Biaxial strain in the (001) plane required for a target volume per atom of ZnSiAs2 (I-42d)

Calculations with PBEsol in VASP determine the biaxial strain in the (001) plane at which the volume per atom of ZnSiAs2 (I-42d) comes to 20.797 Å³, within 0.050 Å³. The choice of setting is restricted to -3, -2, -1 and 0 %.

First run: −1 %, with 21.159 Å³. With the value too high and given that stretching a crystal usually gives it more volume, the next run uses −3 %. It gives 20.697 Å³.

The results at −3 % and −1 % bracket the target. A run at −2 %, between them, gives 20.930 Å³. No setting meets the tolerance. The target 20.797 Å³ lies between the results for −3 % and −2 %, but neither is close enough. The nearest is −3 %, with 20.697 Å³. Linear interpolation reaches the target at about −2.6 %.

Below, the same runs appear in the order in which they were carried out.

| strain (%) | volume per atom (Å³) |
|---|---|
| −1 | 21.159 |
| −3 | 20.697 |
| −2 | 20.930 |